This entry searches 9 crystals of three elements for one whose mean nearest-neighbour distance is 2.6057 Å to within 0.0500 Å. Candidates are calculated one after another with MACE-MPA-0, using MACE. Already known for all of them, the mean atomic mass is shown in the following table.

| candidate | mean atomic mass (u) |
|---|---|
| ZnCu2O3 (Pmmn) | 40.08 |
| MgZn5O6 (P3m1) | 37.27 |
| SrSn2Pb (P4/mmm) | 133.06 |
| CuSbSe2 (R3m) | 85.81 |
| Al5Sb2As3 (R3m) | 60.32 |
| LiTaO3 (Cmcm) | 47.18 |
| Cu4PdSn (C2) | 79.89 |
| KNaSe (half-Heusler) | 47.02 |
| Hf2SnO6 (Immm) | 63.52 |

Within crystals of three elements, previous results suggest that a higher mean atomic mass usually comes with a larger mean nearest-neighbour distance, so the mean atomic mass serves as a guide. The search opens with SrSn2Pb, for which the result is 3.4892 Å. The value is too high, which points to a lower mean atomic mass. The next choice, Cu4PdSn at 79.89 u, yields 2.6611 Å. As the result is too high, the search moves to a lower mean atomic mass and takes Hf2SnO6 (63.52 u), which comes out at 2.1986 Å. After three runs, the closest result remains that of Cu4PdSn, at 2.6611 Å. The search rule and the values obtained so far indicate that the wanted crystal has a mean atomic mass between 63.52 u and 79.89 u, and as no untried candidate lies in that range, the search ends without a match.